Using PBE in GPAW, we search for the biaxial strain in its plane at which the band gap of Sn3Se5S (single layer) equals 0.948 eV to within 0.006 eV. In answering this, we are restricted to the settings at which a run can be made, namely -1, 0, +1 and +2 %.

Our first run is made at +2 % and returns 0.962 eV. The first run was made at one end of the range of settings, and its value came out too high. Only settings on one side of it are left to try, so we turn next to 0 %, which gives 0.895 eV. With the target enclosed by the runs at 0 % and +2 %, we choose +1 %, which lies between them, and the calculation gives 0.931 eV. The neighbouring settings +1 % and +2 % give results on either side of the target of 0.948 eV, yet neither falls within the tolerance. The closer of the two is +2 %, with 0.962 eV, and a straight line between the two results would reach the target at about +1.5 %.